**Finding a crystal with a given transverse speed of sound among crystals of space group R-3m**

Among 13 crystals of space group R-3m, we look for one whose transverse speed of sound equals 2.8 km/s to within 0.1 km/s. The transverse speed of sound is calculated with PET-OMat-S in UPET, one candidate after another. The following table summarises the mean nearest-neighbour distance for all candidates, as obtained in earlier calculations.

```
candidate	mean nearest-neighbour distance (Å)
Zr2Nb2MoC5	2.2619
Ir4SiGe	2.4494
K4CdAs2	3.0289
Lu2BiSb	3.0717
Mg2ZnCdO4	2.1773
Cu4Ru	2.5617
ScVAs2	2.5905
GaAuO2	2.0480
HfCo3	2.5144
Co3GeSnS2	2.2985
Be2AlGaIr4	2.5073
Ga6InN7	2.1584
Mg6Sb3As	2.7489
```

Since earlier results for crystals of space group R-3m mostly pair a larger mean nearest-neighbour distance with a lower transverse speed of sound, we can use the mean nearest-neighbour distance to steer the search among these candidates.

Beginning with K4CdAs2, we find a transverse speed of sound of 1.7 km/s.

To raise the result, a candidate with a smaller mean nearest-neighbour distance is selected: ScVAs2 (2.5905 Å), giving 2.8 km/s.

That falls within the tolerance, so the search ends here with this crystal after two runs.